One candidate at a time, the minimum optical phonon frequency of 12 crystals of space group Cm that contain arsenic is calculated with SevenNet-l3i5 in SevenNet until one comes to 51.48 cm⁻¹ within 1.00 cm⁻¹. Earlier calculations supply the bulk modulus for the candidates, tabulated here.

```
candidate      bulk modulus (GPa)
Al3SbAsP                     61.7
Ga4In4As3P5                  59.0
Al2In4As3N3                  65.4
In5As4P                      49.8
In5As4N                      50.7
Al2B2SbAs3                   60.9
Al2GaAsP2                    75.8
Al2GaSb2As                   51.5
Ga5AsP4                      69.4
Ga2In3Sb3As2                 42.1
AlIn4SbAs4                   50.2
Al3GaIn2As3N3                81.8
```

Earlier results for crystals of space group Cm that contain arsenic show that those with a higher bulk modulus mostly have a higher minimum optical phonon frequency, which guides the choice.

1. The first candidate is Al3GaIn2As3N3, with a minimum optical phonon frequency of 70.05 cm⁻¹.
2. Above target. Next is Al2In4As3N3, whose bulk modulus is lower, at 65.4 GPa. It returns 51.50 cm⁻¹.

That matches the target of 51.48 cm⁻¹ within the tolerance, so this is the crystal looked for, found after two runs.